# Searching among crystals of space group C2 for a set value of band gap

This search covers 9 crystals of space group C2. The target is a band gap of 3.209 eV, within 0.100 eV. LDA calculations in GPAW 26.7.0 are run for one candidate at a time. The geometries used here come from an earlier relaxation with PBE.

Below, the candidates are listed with their known mean atomic mass.

| candidate | mean atomic mass (u) |
|---|---|
| HfTiSi2Ge2 | 71 |
| SrHfAl6O12 | 31 |
| Li4AlGa3O8 | 24 |
| Pb6Te3Se2S | 151 |
| MgSi2GeO7 | 24 |
| Si2SnCO8 | 26 |
| Ta4AsP3 | 111 |
| TiSi2O6 | 22 |
| Ge2TeS3 | 62 |

Earlier results indicate a rule for crystals of space group C2. Those with a higher mean atomic mass mostly show a smaller band gap. The search relies on this rule.

The first candidate is Ta4AsP3. Its band gap comes out as 0.000 eV. This is too low. A crystal with a lower mean atomic mass is next: TiSi2O6, with 22 u. It gives 4.090 eV. A straight line through the last two results puts the target at a mean atomic mass of about 41 u. Of the crystals left, SrHfAl6O12 comes nearest with 31 u, and it gives 3.222 eV. This crystal fulfils the target of 3.209 eV. The search is complete.